Dependence of the lattice parameter c of ZnAl2P2I2 (R3m) on pressure, with a search for a set value

At which pressure the lattice parameter c of ZnAl2P2I2 (R3m) reaches 82.04 Å, within 0.20 Å, is determined below by a series of rVV10 calculations in the unnamed plane-wave code. The available runs are restricted to the settings 0, 1, 2, 3 and 4 GPa.

At 0 GPa, the first run yields 84.67 Å.

As the current value is too high and pressure usually shortens the lattice parameters, the search moves to 1 GPa. The result there is 83.12 Å.

Drawing a straight line through the two most recent results gives about 1.7 GPa for the target. The run at 2 GPa, the nearest available setting, gives 82.01 Å.

This meets the target within the tolerance, and the search is concluded.